The task is to find the shear strain between [110] and [001] at which the static permittivity of BaZrO3 (cubic perovskite) reaches 74.4, within 0.6. This is answered by calculations with SG4 in VASP. The settings for which runs can be made are limited to 0, +1.5, +3 and +4.5 %. Values between or beyond these cannot be calculated.

At +1.5 %, the first calculation yields 71.4. This value is too low. Since a single run does not show in which direction to move, a second run is made at +3 %. It gives 72.7. A straight line through the last two runs reaches the target at about +5.0 %. The nearest available setting is +4.5 %, which gives 75.6. Neither +3 % nor +4.5 % gives a result within the tolerance, although the target of 74.4 lies between them and they are neighbours among the available settings. The nearer one is +4.5 %, with 75.6. By linear interpolation, the target would be reached at about +3.9 %.